Here the task is to find the biaxial strain in the (001) plane that brings the mean nearest-neighbour distance of K2VAgSe4 (Fddd) to 2.5894 Å, with a tolerance of 0.0020 Å. The runs are done with PBEsol in VASP. My calculations are limited to the following settings: -3, -2, -1 and 0 %.

At 0 % I obtain 2.5932 Å.

So far the result is too high, and I know that stretching a crystal usually moves its atoms apart. That points me to -2 %. It gives 2.5723 Å.

With the target somewhere between the results at -2 % and 0 %, I choose -1 % next. There I get 2.5827 Å.

I cannot reach 2.5894 Å with the settings available. The neighbours -1 % and 0 % bracket it without either being within the tolerance. My best choice is 0 %, with 2.5932 Å, and a straight line between the two results suggests about -0.4 %.